### A target electron affinity among films that contain sodium

Among 14 films that contain sodium, we look for an electron affinity of 2.471 eV, within 0.070 eV. Calculations with HSE06 in VASP handle one candidate at a time. The geometries used here were relaxed in advance with PBEsol. Each candidate's band gap is already known from past calculations. The table gathers them in one place.

```
candidate        crystal structure                     film  band gap (eV)
NaAgCl2(001)                     –  11 Å, Na at the surface          3.272
NaLi9O5(311)                     –  14 Å, Na at the surface          2.390
Na2AgCl3(001)                    –   8 Å, Na at the surface          3.515
NaNO2(100)                    Imm2                    8.9 Å          4.202
NaBS2(010)                  P2_1/c                    8.2 Å          3.261
KNaLi2Te2(110)                Pmma                    7.0 Å          2.503
KNa2Cl3(010)                  Immm                   11.8 Å          6.226
Na2LiBi(10-10)                   –   9 Å, Li at the surface          0.325
Na2Mg2SbAs(110)               Pmma                    9.0 Å          1.531
Na6BiSb(11-20)               P-6m2                   10.7 Å          0.752
Na3Bi(0001)               P6_3/mmc                   14.4 Å          0.455
NaBr(110)                rock salt                   10.5 Å          4.806
NaSnN(11-20)                P6_3mc                    8.3 Å          1.176
NaHO(110)                   P2_1/m                    9.4 Å          4.265
```

For films that contain sodium, the band gap and the electron affinity tend to move in opposite directions. Earlier results show that a larger band gap mostly means a smaller electron affinity. The search follows that hint.

We start with NaBr(110). The calculation gives 1.953 eV.

The result is too low. The next pick is Na2AgCl3(001), with a smaller band gap of 3.515 eV. It returns 2.152 eV.

Following a straight line through the last two points leads to a band gap of about 1.446 eV. Among the remaining crystals, Na2Mg2SbAs(110) is closest, at 1.531 eV. It yields 2.901 eV.

By a linear estimate, the target sits at a band gap of about 2.670 eV. The best match left is KNaLi2Te2(110), whose band gap is 2.503 eV. The calculation gives 2.418 eV.

It lies within the tolerance, so this is the crystal that was sought. The search took four runs.